The share of As replaced by Sb at which the density of AlAs (zinc blende) reaches 3.693 g/cm³, within 0.020 g/cm³, was determined by calculations with rSCAN in VASP. Calculations are restricted to the settings 0, 25, 50, 75 and 100 %, and no others can be run.

The search was started at 100 %, where 4.181 g/cm³ was obtained.

Since the first run already used an extreme setting and its value came out too high, the search could only continue in one direction. The next run was made at 50 %, which gave 3.992 g/cm³.

The step brought the value closer, but not close enough, so 0 % was tried next, further in the same direction. It gave 3.703 g/cm³.

The tolerance is met by this value, so the search was concluded.